# Electron affinity of CdCl2 (single layer) as a function of biaxial strain in its plane

We search for the biaxial strain in its plane that brings the electron affinity of CdCl2 (single layer) to 3.50 eV. The tolerance is 0.01 eV. All runs use HSE06 in VASP. Structure relaxation was done separately, with PBEsol. The runs are limited to -1, 0, +1 and +2 %.

The first run, at 0 %, gives 3.37 eV. This is too low. One run does not show which way to go. A second run at +2 % gives 3.50 eV. The result lies within the tolerance. No further runs are needed.